## Finding a target volume per atom among crystals of space group I-42m

Among 15 crystals of space group I-42m, we seek one whose volume per atom is 13.4 Å³, to within 0.8 Å³. Runs in MACE with MACE-MPA-0+D3(BJ) give the volume per atom candidate by candidate. For every candidate, the mean atomic mass is known in advance:

```
candidate   mean atomic mass (u)
KYTi2O6                    31.97
Zr3TiO8                    37.46
Cu2HgSiTe4                108.27
BaHfAl2O6                  46.58
Au2HgSiTe4                141.63
Hf3SnO8                    65.18
BaSrHf2O6                  67.79
Hf2TiSnO8                  54.30
LaTiAl2O6                  33.67
LaYAl2O6                   37.78
CaZn3O4                    37.53
ZrHf3O8                    62.89
Ag2HgSiTe4                119.35
KTi2BiO6                   43.98
YTiAl2O6                   28.67
```

For crystals of space group I-42m, earlier results link a higher mean atomic mass to a larger volume per atom in most cases. The search uses this to pick candidates. We start with Cu2HgSiTe4. Its volume per atom comes out as 27.7 Å³. The result exceeds the target. We move to a lower mean atomic mass and pick KTi2BiO6 (43.98 u), which gives 11.7 Å³. The linear estimate from the last two results is a mean atomic mass of about 50.81 u. The nearest remaining candidate is Hf2TiSnO8, at 54.30 u, which gives 10.9 Å³. The result for Hf2TiSnO8 breaks the expected trend and moves away from the target, so more than the mean atomic mass counts. Since the value is too low, we choose Hf3SnO8, whose mean atomic mass is higher at 65.18 u. Its result is 11.2 Å³. The result falls short of the target. We move to a higher mean atomic mass and pick BaSrHf2O6 (67.79 u), which gives 14.2 Å³. The result matches the target of 13.4 Å³ within the tolerance. This is the crystal the search looks for.